**Finding the biaxial strain in the (0001) plane that gives SnSeS (P3m1) a target minimum direct gap**

The question addressed here is what biaxial strain in the (0001) plane gives SnSeS (P3m1) a minimum direct gap of 0.96 eV, to within 0.02 eV. Each step is a calculation with PBE+D3(BJ), carried out in ABINIT 10.8.3. The available settings are limited to -0.5, 0, +0.5 and +1 %.

At 0 %, the starting point, the result is 1.22 eV. As the result exceeds the target and one run cannot indicate the way to go, a further calculation is done at +0.5 %, with a result of 1.09 eV. From a linear estimate the target should lie at roughly +1.00 %. The run is made at +1 %, the closest available setting, and returns 0.97 eV. That lies close enough to 0.96 eV, and the search stops after three runs.

For reference, the runs are summarised below in the order in which they were performed.

| strain (%) | minimum direct gap (eV) |
|---|---|
| 0 | 1.22 |
| 0.5 | 1.09 |
| 1 | 0.97 |